Using MS2 in GPAW 26.7.0, we will search for the pressure at which the mean nearest-neighbour distance of HfC (zinc blende) comes to 2.1551 Å, allowing a deviation of 0.0020 Å. Before you choose, check which settings are available. The calculations exist only for 0, 4, 8 and 12 GPa.

The first calculation, at 0 GPa, gives 2.1727 Å. So far the value is too high. Since pressure usually brings the atoms closer together, the next setting should lie on the side this points to, so we try 4 GPa. It gives 2.1562 Å. Here the result matches the target of 2.1551 Å within the tolerance, and the search ends.